Finding the uniaxial strain along z that gives ZnO (wurtzite) the pressure I want

Which uniaxial strain along z brings the pressure of ZnO (wurtzite) to 1.99 GPa, within 0.20 GPa, can be answered with LDA calculations in the unnamed plane-wave code, and that is what was done here. The calculations can only be done at -3, -2.4, -1.8, -1.2 and −0.6 %, not at values in between.

The search begins at −3 %, which gives 5.12 GPa. At this point the result is too high. We know that stretching a crystal lowers the pressure in it, so the search moves to −1.8 %, and that run gives 3.01 GPa.

Drawing a straight line through the two most recent points puts the target near −1.22 %, so the next run is at −1.2 %, the closest setting available, and it yields 1.98 GPa. That meets the target: at −1.2 % the value is 1.98 GPa, after three runs in total.

All of the runs mentioned so far are collected below, in the order in which they were made.

```json
[
  {"strain (%)": -3, "pressure (GPa)": 5.12},
  {"strain (%)": -1.8, "pressure (GPa)": 3.01},
  {"strain (%)": -1.2, "pressure (GPa)": 1.98}
]
```